# Finding the strain along [001] under uniaxial stress that gives TaNb3Ga4O16 (C2) a chosen density

We want to find the strain along [001] under uniaxial stress at which the density of TaNb3Ga4O16 (C2) comes to 6.43 g/cm³, to within 0.01 g/cm³, and use PET-OMat-S+D3(BJ) calculations in UPET 0.3.1 for this purpose. The calculations can only be run at the following settings: -3.6, -2.4, -1.2 and 0 %.

We start at 0 % and obtain 6.31 g/cm³. Our current result is too low. We know from physics that stretching a crystal usually lowers its density. This points to -1.2 % as the next setting, and the calculation gives 6.35 g/cm³. A linear estimate based on the last two runs places the target at roughly -3.6 %. At -3.6 %, the closest setting we can use, the result is 6.43 g/cm³. The result therefore meets the target of 6.43 g/cm³ within the tolerance, and we end the search.